We searched among 14 crystals that contain sulfur for one with a mean nearest-neighbour distance of 2.780 Å, within 0.020 Å, calculating the mean nearest-neighbour distance with PET-MAD-S 1.6 in UPET for one candidate at a time. Each candidate's mean atomic mass was known beforehand and is given in the table below.

| candidate | structure | mean atomic mass (u) |
|---|---|---|
| HgPbS2 | R-3m | 118.0 |
| Mg3SeS2 | I-4m2 | 36.0 |
| Cu2AuAsS4 | P-42m | 65.9 |
| Cd4TeSe2S | Pm | 95.9 |
| In2CuS4 | spinel | 60.2 |
| Na2SrGeS4 | I-42m | 41.8 |
| Cd4Se3S | P-43m | 89.8 |
| Sn4Te2SeS | Pmm2 | 105.1 |
| Sn2SeS | P4/mmm | 87.1 |
| Ga2AgAuS4 | P222_1 | 71.6 |
| In2S3 | P6_1 | 65.2 |
| Rb2PtS2 | Immm | 86.0 |
| CdPbS2 | P-4m2 | 95.9 |
| CdS | P6_3mc | 72.2 |

Among crystals that contain sulfur, earlier results indicate that a higher mean atomic mass is mostly accompanied by a larger mean nearest-neighbour distance. This relation was used to select the next candidate.

The first candidate, Ga2AgAuS4, gives a mean nearest-neighbour distance of 2.328 Å.

As the value lies below the target, the search continued with HgPbS2, which has a higher mean atomic mass of 118.0 u and gives 2.844 Å.

A straight line through the last two results puts the target at a mean atomic mass of about 112.2 u. Of those left, Sn4Te2SeS comes nearest (105.1 u), and it gives 2.938 Å.

Against the rule of thumb, Sn4Te2SeS yields a value further from the target, so the mean atomic mass alone cannot account for the trend. We continued with the candidates still left. As the value lies above the target, the search continued with Sn2SeS, which has a lower mean atomic mass of 87.1 u and gives 2.966 Å.

The value for Sn2SeS departs further from the target, against the expected trend, so the mean atomic mass evidently does not determine the outcome on its own. We nevertheless continued the search. As the value lies above the target, the search continued with CdS, which has a lower mean atomic mass of 72.2 u and gives 2.544 Å.

A straight line through the last two results puts the target at a mean atomic mass of about 80.5 u. Of the candidates left, Rb2PtS2 comes nearest, with 86.0 u. It gives 2.784 Å.

This crystal is therefore the one sought, and the search ended after six runs.